Runs with rVV10 in the unnamed code are used to pin down the pressure at which the lattice parameter c of H2C5S2N2 (P2_1/c) equals 16.04 Å, to within 0.07 Å. For reference, the available settings are 0, 2, 4 and 6 GPa, and no others.

First run at 0 GPa: 17.11 Å.

Current result too high. Physically, pressure usually shortens the lattice parameters. That points towards 4 GPa, which returns 16.00 Å. That is within the tolerance of the target, so the search stops here after two runs.